Worked example: choosing from crystals that contain hafnium by density

The task is to find, among 13 crystals that contain hafnium, a crystal whose density is 7.29 g/cm³ within 0.30 g/cm³. Each candidate is calculated in turn with PBEsol, using VASP 6.6.1. The table lists the candidates together with their mean atomic masses, which are already known.

| candidate | structure | mean atomic mass (u) |
|---|---|---|
| Hf2TiVSi4 | Pmmm | 71.02 |
| HfSi3Ge2N8 | C2 | 37.15 |
| HfVO4 | Pmc2_1 | 48.90 |
| Hf5Co4Ni | P4/mmm | 118.69 |
| HfTiNb2Si8 | P2 | 53.07 |
| Hf2TiC3 | Immm | 73.48 |
| HfTi3C2N2 | Pmm2 | 46.77 |
| ZrHfSi2O8 | Pmmm | 37.82 |
| HfTa3C2 | C2/m | 124.23 |
| HfTi2N3 | R32 | 52.71 |
| ZrHfO4 | P2_1/c | 55.62 |
| ZrHfTi4N6 | Cm | 45.44 |
| ZrHfTiSiO8 | P2 | 39.47 |

We are guided by earlier results for crystals that contain hafnium: within this group, a higher mean atomic mass mostly goes with a higher density.

Starting with ZrHfSi2O8, the calculation gives 6.01 g/cm³.

The target has not been reached, and so the next choice is HfVO4, with a higher mean atomic mass (48.90 u). This gives 4.68 g/cm³.

This result for HfVO4 runs against the rule of thumb, showing that other things besides the mean atomic mass matter. The search continues. Since the value is too low, we choose Hf2TiC3, with a higher mean atomic mass of 73.48 u, and obtain 10.61 g/cm³.

The straight line through the last pair of results reaches the target at a mean atomic mass of about 59.72 u. We therefore take ZrHfO4, whose mean atomic mass is 55.62 u, and find 7.37 g/cm³.

With this result we have found the crystal sought, and the search ends.